The aim was to find the share of Nb replaced by Ta at which Nb3AsP2 (Cm) has a transverse speed of sound of 3.544 km/s, to within 0.020 km/s, using MACE-MPA-0 calculations in MACE. The available runs are restricted to 33.3, 50, 83.3 and 100 %, and intermediate settings were not computed.

The search began at 33.3 %, where the value is 3.622 km/s.

With the first run at an extreme setting giving too high a value, there was only one way to go, and 83.3 % was run next, giving 3.380 km/s.

By a linear estimate from the last two results the target lies near 49 %, so the next run was at 50 %, the closest available, giving 3.538 km/s.

The result falls within the tolerance, so no further runs are needed. In total the search took three runs.